# Finding the strain along [0001] under uniaxial stress that gives FeCoNi (P3m1) a chosen transverse strain

At which strain along [0001] under uniaxial stress does the transverse strain of FeCoNi (P3m1) come to −0.912 %, within 0.100 %? We determine this with SevenNet-l3i5 in SevenNet 0.13.0. Calculations are possible at -3, -1.5, +1.5 and +3 % and at no intermediate or further settings.

We start at +1.5 % and obtain −0.489 %. So far the result is too high, and a crystal that is stretched in one direction usually shrinks across it. The search therefore continues with +3 % and obtains −0.862 %. This is close enough to the target of −0.912 %, which ends the search after two runs.